For Mg2Si (antifluorite), the question is which pressure brings the volume per atom to 19.5 Å³ within 0.1 Å³. Calculations with LDA in GPAW were used to find out. Because the available runs cover just 0, 1, 2 and 3 GPa, the question can only be answered to the resolution of these settings.

At 0 GPa, the first calculation gives 20.4 Å³.

It is known that pressure lowers the volume per atom. As the result up to this point was too high, this pointed towards 2 GPa, which gave 19.8 Å³.

The last two runs, joined by a straight line, point to about 3.0 GPa. At 3 GPa, the closest setting to that, the value is 19.5 Å³.

As this falls within the tolerance, no further runs were needed.